### Finding the biaxial strain in the (100) plane that gives Al2Ru (Fddd) a target density

For Al2Ru (Fddd), we search for the biaxial strain in the (100) plane that gives a density of 6.291 g/cm³ within 0.009 g/cm³, using r2SCAN in VASP. A run is possible at -1, -0.5, 0, +0.5 and +1 %, and at no setting in between or beyond.

The first run, at +0.5 %, gives 6.203 g/cm³. The current value is too low, and stretching a crystal usually lowers its density. The search therefore continues with -0.5 %, where it finds 6.297 g/cm³. The target, 6.291 g/cm³, is reached within the tolerance, and the search stops.